Using r2SCAN in the unnamed plane-wave code, we look for the strain along [110] under uniaxial stress at which Al (fcc) reaches a volume per atom of 15.980 Å³, allowing a deviation of 0.009 Å³. It is worth keeping in mind that the runs are limited to a fixed set of settings, namely -1, -0.5, 0, +0.5 and +1 %.

The first run, at 0 %, gives 15.928 Å³. Our current result is too low. We know from physics that stretching a crystal usually gives it more volume. This points to +0.5 % as the next setting, and the calculation gives 15.977 Å³. This result is close enough to the target of 15.980 Å³, and the search stops after two runs.